Using UPET 0.3.1 with PET-OMAD-S, I determine which of 12 crystals that contain molybdenum has a longitudinal speed of sound of 4.72 km/s, to within 0.10 km/s, by calculating one candidate after another.

The table lists the known mean atomic mass of each candidate.

<table>
<tr><th>candidate</th><th>structure</th><th>mean atomic mass (u)</th></tr>
<tr><td>Ti3Mo3C5</td><td>Cm</td><td>45</td></tr>
<tr><td>InMo3Te3</td><td>P6_3/m</td><td>112</td></tr>
<tr><td>W3Mo4</td><td>R3m</td><td>134</td></tr>
<tr><td>TaMo2B6</td><td>R-3m</td><td>49</td></tr>
<tr><td>Ti2PtMoSi4</td><td>Pm</td><td>62</td></tr>
<tr><td>Hf3Ti2MoN6</td><td>C2/m</td><td>68</td></tr>
<tr><td>Ta2WMo2</td><td>C2/m</td><td>148</td></tr>
<tr><td>Ta3MoSe6</td><td>R3</td><td>111</td></tr>
<tr><td>HfMo3N4</td><td>P-3m1</td><td>65</td></tr>
<tr><td>Al2W3Mo3</td><td>R32</td><td>112</td></tr>
<tr><td>MoO3</td><td>ReO3 type</td><td>36</td></tr>
<tr><td>Na2ZrMoO6</td><td>R3</td><td>33</td></tr>
</table>

For crystals that contain molybdenum, earlier results show the mean atomic mass and the longitudinal speed of sound mostly moving in opposite directions: a higher mean atomic mass, a lower longitudinal speed of sound. I choose the candidates with this in mind. The first candidate is MoO3, which gives 9.18 km/s. Since the result exceeds the target, I choose Ta2WMo2, with a higher mean atomic mass of 148 u. It yields 4.72 km/s. That matches the target of 4.72 km/s within the tolerance, and I stop after two runs.